The question is at which strain along [010] under uniaxial stress the transverse strain of CoNiPdSi6 (Imm2) reaches −0.3 %, within 0.1 %. Calculations with PBEsol in SIESTA 5.4.2 provide the answer. Calculations are available only at -1.6, -0.8, +0.8 and +1.6 %, so the search is confined to these settings.

The first calculation, at −0.8 %, gives 0.3 %. It is known that a crystal that is stretched in one direction usually shrinks across it. As the result so far was too high, the search continued with +0.8 %, yielding −0.3 %. This lies within the tolerance, and the search ended there.